Shear strain between [001] and [100] required for a target mean nearest-neighbour distance in ZrHfCo4Si4 (Cmmm)

For ZrHfCo4Si4 (Cmmm), the shear strain between [001] and [100] giving a mean nearest-neighbour distance of 2.327 Å, within 0.001 Å, is located through PBEsol calculations in VASP. Calculations can be set up at 0, +2.25, +4.5 and +6.75 % and at no other settings.

The search begins at +4.5 %, with a result of 2.333 Å. This is too high, and one run does not show which direction lowers it. A second run at 0 % gives 2.346 Å. The last two runs, joined by a straight line, meet the target at roughly +6.6 %. The next run is at +6.75 %: 2.328 Å. The target is met within the tolerance, which ends the search.

The following table summarizes each run in the sequence in which it was carried out.

```
strain (%),mean nearest-neighbour distance (Å)
4.5,2.333
0,2.346
6.75,2.328
```